# A crystal with a chosen band gap among crystals of space group Pc

The task in this entry is to find, among 10 crystals of space group Pc, one whose band gap is 0.66 eV within 0.10 eV. Each candidate is calculated separately with PBE in CP2K 2026.2. Before these calculations I relaxed the crystal structures with a different method, PBEsol. For every candidate I already have the mean atomic mass, as the following table shows.

<table>
<tr><th>candidate</th><th>mean atomic mass (u)</th></tr>
<tr><td>ZrHfSe4</td><td>97.60</td></tr>
<tr><td>ZrTiO4</td><td>33.85</td></tr>
<tr><td>HfWO4</td><td>71.05</td></tr>
<tr><td>TaAlO4</td><td>45.32</td></tr>
<tr><td>Zr2TaNbC2N2</td><td>63.54</td></tr>
<tr><td>Mg2SiGeN4</td><td>25.67</td></tr>
<tr><td>CaZrCu2S4</td><td>48.33</td></tr>
<tr><td>Pt2GeCO2</td><td>84.47</td></tr>
<tr><td>ZrHfS4</td><td>66.33</td></tr>
<tr><td>Nb2AsP</td><td>72.93</td></tr>
</table>

The choice is guided by a trend seen earlier for crystals of space group Pc. Where the mean atomic mass is higher, the band gap is mostly smaller.

1. The first candidate is CaZrCu2S4, and its band gap comes out as 0.83 eV.
2. That is too high, so I turn to a crystal with a higher mean atomic mass: ZrHfS4, whose mean atomic mass is 66.33 u. It gives 0.66 eV.

This run settles the question. ZrHfS4 has a value of 0.66 eV.